**Tuning the lattice parameter b of TiNb4N5 (C2/m) by pressure**

For TiNb4N5 (C2/m), the pressure is adjusted until the calculated lattice parameter b lies within 0.0010 Å of 3.0155 Å. All runs use r2SCAN in VASP 6.6.1. Runs can be performed at 0, 3, 6 and 12 GPa, and at no other setting.

Run 1: at 0 GPa, result 3.0437 Å. Present result: too high. Relevant relation: pressure usually shortens the lattice parameters. Next setting: 3 GPa. Result at 3 GPa: 3.0359 Å. A straight line through the two most recent runs puts the target at roughly 10.8 GPa. The next run uses 12 GPa, the closest possible setting, and yields 3.0156 Å. With this result the target of 3.0155 Å is reached within the tolerance, and the search stops.